We wish to identify which of 11 crystals of four elements comes within 30.0 cm⁻¹ of a maximum zone-centre phonon frequency without LO shift of 321.8 cm⁻¹. Each candidate is calculated separately in SevenNet 0.13.0 with SevenNet-l3i5. The following table gives the volume per atom for every candidate. These values were obtained in earlier calculations.

| candidate | structure | volume per atom (Å³) |
|---|---|---|
| Zr2TiWO8 | Pm | 12.4 |
| Ta4Ru2C3N3 | P-62m | 11.0 |
| ScAl5WO12 | P1 | 9.8 |
| CoNiPt2Ge4 | Pm | 15.1 |
| Al3BiAs2O12 | C2 | 15.2 |
| GaInSbP | Pmm2 | 28.0 |
| Ba2SrNb3O9 | Cmmm | 14.1 |
| Ga6InSb5P2 | R3m | 27.5 |
| HfSi2GeO8 | I-4m2 | 10.4 |
| CsLaTi2Te6 | P-6m2 | 30.7 |
| TiCoRuSi6 | Imm2 | 14.6 |

To choose among the candidates, we can draw on earlier results for crystals of four elements. In these, crystals with a larger volume per atom mostly have a lower maximum zone-centre phonon frequency without LO shift.

A first calculation is made for HfSi2GeO8. The result is 1044.6 cm⁻¹. This is too high, so we next choose a crystal with a larger volume per atom: CsLaTi2Te6, whose volume per atom is 30.7 Å³. It gives 233.0 cm⁻¹. If we draw a straight line through the last two results, we expect the target near a volume per atom of 28.5 Å³. The closest remaining crystal is GaInSbP (28.0 Å³), which yields 319.0 cm⁻¹. This is the crystal we were looking for, and the search ends here after three runs.